## Screening crystals that contain cadmium by band gap

Among 15 crystals that contain cadmium, we look for a band gap of 2.3 eV, within 0.1 eV. Calculations with HSE06 in VASP 6.6.1 test the candidates one after another. All structures come from an earlier relaxation with PBEsol. For every candidate, the mean atomic mass is known in advance:

```json
[
  {"candidate": "MgZn2CdO4", "structure": "Ima2", "mean atomic mass (u)": 41.43},
  {"candidate": "Zn2Cd2GeSn3O12", "structure": "R3", "mean atomic mass (u)": 48.82},
  {"candidate": "Cd10Hg2Te10SeS", "structure": "P1", "mean atomic mass (u)": 121.35},
  {"candidate": "NaCdCl3", "structure": "cubic perovskite", "mean atomic mass (u)": 48.35},
  {"candidate": "Cd2Sn4Se3S3", "structure": "P2/m", "mean atomic mass (u)": 86.06},
  {"candidate": "ZnBe2CdTe2Se2", "structure": "Cm", "mean atomic mass (u)": 76.12},
  {"candidate": "Cd4Se3S", "structure": "Cm", "mean atomic mass (u)": 89.83},
  {"candidate": "MgCd2C3N6", "structure": "C2/m", "mean atomic mass (u)": 30.77},
  {"candidate": "MgSc4CdS8", "structure": "F-43m", "mean atomic mass (u)": 40.93},
  {"candidate": "MgCdHg2Te4", "structure": "Pm", "mean atomic mass (u)": 131.04},
  {"candidate": "Cs2CdPbI6", "structure": "Fm-3m", "mean atomic mass (u)": 134.68},
  {"candidate": "CdO", "structure": "rock salt", "mean atomic mass (u)": 64.20},
  {"candidate": "Zn3CdTe4", "structure": "P-43m", "mean atomic mass (u)": 102.37},
  {"candidate": "TiCdN2", "structure": "I-42d", "mean atomic mass (u)": 47.07},
  {"candidate": "Rb2CdPbI6", "structure": "P4/mmm", "mean atomic mass (u)": 125.19}
]
```

A rule from earlier results applies to crystals that contain cadmium. Those with a higher mean atomic mass mostly have a smaller band gap. So the mean atomic mass guides the choice.

1. For Rb2CdPbI6, the first candidate, the calculation gives 0.9 eV.
2. Below target, so the search turns to a lower mean atomic mass. ZnBe2CdTe2Se2 has 76.12 u and gives 2.3 eV.

This is within the tolerance. It is the crystal we were looking for.